**Among crystals of space group R3m that contain arsenic: a crystal with a specified elastic constant C11**

Among 11 crystals of space group R3m that contain arsenic, the task is to find a crystal whose elastic constant C11 is 100.0 GPa to within 2.0 GPa. The elastic constant C11 is calculated with PBEsol, in VASP 6.6.1, candidate by candidate.

Below is the mean nearest-neighbour distance of each candidate, taken from earlier calculations.

| candidate | mean nearest-neighbour distance (Å) |
|---|---|
| Ga3In2As2P3 | 2.422 |
| GaIn4As4P | 2.548 |
| AlInAs2 | 2.500 |
| ZnAlAsSe | 2.429 |
| AlIn4As5 | 2.579 |
| Ga2In3Sb2As3 | 2.597 |
| Zn2AsI | 2.468 |
| Al4As2PN | 2.222 |
| In2SbAs | 2.686 |
| Al7Sb2As2P3 | 2.437 |
| AlGa4AsP4 | 2.365 |

Earlier results for crystals of space group R3m that contain arsenic show that those with a larger mean nearest-neighbour distance mostly have a lower elastic constant C11, which guides the choice.

The first candidate is Ga2In3Sb2As3, with an elastic constant C11 of 89.8 GPa. The result falls short, so a smaller mean nearest-neighbour distance is tried: GaIn4As4P, at 2.548 Å, gives 101.5 GPa. That matches the target of 100.0 GPa within the tolerance, so this is the crystal looked for, found after two runs.